Using VASP with PBEsol, I determine which of 9 crystals that contain nickel has a volume per atom of 12.116 Å³, to within 0.050 Å³, by calculating one candidate after another.

The table lists the known mean atomic mass of each candidate.

| candidate | structure | mean atomic mass (u) |
|---|---|---|
| NiRh | R-3m | 80.80 |
| Fe4Ni2PdPt | Pmm2 | 80.28 |
| NiRu | P4/mmm | 79.88 |
| Fe2NiRu | P2/m | 67.86 |
| NiCu3 | R-3m | 62.33 |
| TaNiSiGe | Pm | 85.09 |
| Fe3NiPtIr | P4mm | 102.25 |
| NiSb2O6 | P-31m | 44.25 |
| MgSc4NiO8 | F-43m | 27.92 |

Guide for the search: among crystals that contain nickel, earlier results show that a higher mean atomic mass mostly comes with a larger volume per atom. Run 1: NiRu, with a volume per atom of 11.912 Å³. The value is below the target. I move to TaNiSiGe, whose mean atomic mass is higher (85.09 u), and obtain 14.312 Å³. A straight line through the last two results puts the target at a mean atomic mass of about 80.32 u. Among the remaining candidates, Fe4Ni2PdPt comes nearest (80.28 u). It gives 12.111 Å³. With this crystal the target is met, and I end the search after three runs.